Which of these 9 point defects in crystals that contain nitrogen has a defect formation energy of 6.2 eV, within 0.3 eV? We calculate the defect formation energy one candidate at a time with PBE in VASP 6.6.1.

Here is the outward shift of the neighbours of each candidate, as found in earlier calculations.

| candidate | crystal structure | defect | mean outward shift of neighbours (Å) |
|---|---|---|---|
| AlGa2N3 | P6_3mc | N vacancy (next to 3 Al and 1 Ga), cell of 35 atoms | 0.0 |
| AlIn5N6 | P3m1 | In vacancy (site 2 of 5), cell of 35 atoms | 0.2 |
| Sc3AlIn2N6 | P3m1 | In vacancy (site 2 of 2), cell of 35 atoms | 0.2 |
| Ge3Sn3N8 | Pm | N vacancy (site 5 of 8), cell of 27 atoms | 0.0 |
| ZnSnN2 | R3m | Zn vacancy, cell of 27 atoms | 0.2 |
| Ti3NbCN3 | R3m | N-on-C antisite, cell of 32 atoms | 0.0 |
| Mg2SiSnN4 | I-4 | Si-on-Sn antisite, cell of 40 atoms | -0.3 |
| Zr2AlN | P6_3/mmc | Al vacancy, cell of 31 atoms | 0.0 |
| ScN | I4/mmm | Sc vacancy, −3% biaxial strain in the (001) plane, cell of 31 atoms | 0.1 |

We can use what is known for point defects in crystals that contain nitrogen. In earlier results, those with a larger outward shift of the neighbours mostly had a higher defect formation energy, so that is how we pick. The first calculation, for the N vacancy in AlGa2N3, gives a defect formation energy of 5.2 eV. Too low, which points to a larger outward shift of the neighbours. The In vacancy in AlIn5N6, at 0.2 Å, gives 6.0 eV. That matches the target 6.2 eV within the tolerance, so this is the crystal we wanted.